Matching a desired density across crystals of three elements

The aim was to identify, among 9 crystals of three elements, a crystal whose density is 7.760 g/cm³ to within 0.200 g/cm³, with each candidate calculated in turn by PBEsol in VASP. The previously known mean atomic masses of the candidates are collected in the following table.

| candidate | structure | mean atomic mass (u) |
|---|---|---|
| Ge2N2O | Cmc2_1 | 38 |
| TiNbSi | P-62m | 56 |
| Na2NCl | P-6m2 | 24 |
| Zr2RuB | P6_3/mmc | 74 |
| TiSiGe | Pmc2_1 | 50 |
| CoNi2Cu | P3m1 | 60 |
| Cu6AsP3 | R-3m | 55 |
| Ti4CN2 | I4/mmm | 33 |
| Ca2Au2Pb | P4/mbm | 136 |

Among crystals of three elements, a higher mean atomic mass has mostly gone with a higher density in earlier results, and the choice of candidates is guided by this. The search starts with TiSiGe, which yields a density of 5.458 g/cm³. The value lies below the target, and the next candidate, Zr2RuB, has a higher mean atomic mass of 74 u. It yields 7.650 g/cm³. The search therefore ends with this crystal, which is the one that was sought.